Which value of the share of Te replaced by Se brings CdTe (zinc blende) to the wanted transverse speed of sound

To see where the transverse speed of sound of CdTe (zinc blende) comes to 1.556 km/s within 0.010 km/s, I varied the share of Te replaced by Se and calculated each case with PET-MAD-S 1.6+D3(BJ) in UPET. Any run I do has to be at one of 0, 25, 50, 75 and 100 %, as no other settings are possible.

I began with 100 %, which gave 1.613 km/s.

The value from my first run was too high, and that run had used the last setting available in that direction. That left one side only, so I tried 50 % and got 1.532 km/s.

From a linear estimate based on the last two results, the target should lie near 65 %. I ran the closest available setting, 75 %, and got 1.585 km/s.

I could not find a setting within the tolerance. The target, 1.556 km/s, lies between what I got for 50 % and for 75 %, which are next to each other in the list. 50 % is closer, with 1.532 km/s, and linear interpolation suggests the target would be reached near 61 %.